Using PBEsol in Quantum ESPRESSO, I searched for the pressure at which Li2NbBiO6 (P4/m) has a volume per atom of 10.99 Å³, within 0.06 Å³. Runs were only possible at 0, 4, 8 and 16 GPa, so the answer is limited to those points.

At 0 GPa, the first calculation comes out at 12.05 Å³. So far the result is too high, and pressure lowers the volume per atom. That points to 8 GPa, and running it gave 11.42 Å³.

Drawing a straight line through the last two points puts the target near 13.5 GPa. At 16 GPa, the closest setting available, the result is 10.95 Å³. Close enough: the result is within tolerance, and three runs were needed in total.